### Picking a crystal with a given elastic constant C13 from crystals of space group P4/nmm that contain nitrogen

The question here is which of 14 crystals of space group P4/nmm that contain nitrogen has an elastic constant C13 of 120.4 GPa, within 4.0 GPa. We calculate the elastic constant C13 for one candidate at a time with PET-MAD-S 1.6 in UPET. For each candidate, the formation energy is already known from earlier calculations:

| candidate | formation energy (eV/atom) |
|---|---|
| SrSiN2 | −1.114 |
| TiWN | −0.379 |
| CaPdBN | −1.063 |
| ThNCl | −2.481 |
| TaAlN | −0.732 |
| ScInN2 | −1.065 |
| AlMoN | −0.257 |
| ZrWN | −0.274 |
| SrRuN2 | −0.270 |
| VAlN | −0.700 |
| SrZnNF | −1.793 |
| VWN | −0.422 |
| YInN2 | −0.987 |
| ThBrN | −2.314 |

Among crystals of space group P4/nmm that contain nitrogen, a higher formation energy has mostly gone together with a higher elastic constant C13 in earlier results, which helps guide the choice here.

We start with CaPdBN, which gives 80.8 GPa. Since that falls short, we go for a higher formation energy. AlMoN, with a formation energy of −0.257 eV/atom, gives 118.3 GPa. This is close enough to the target of 120.4 GPa, so the search ends with this crystal after two runs.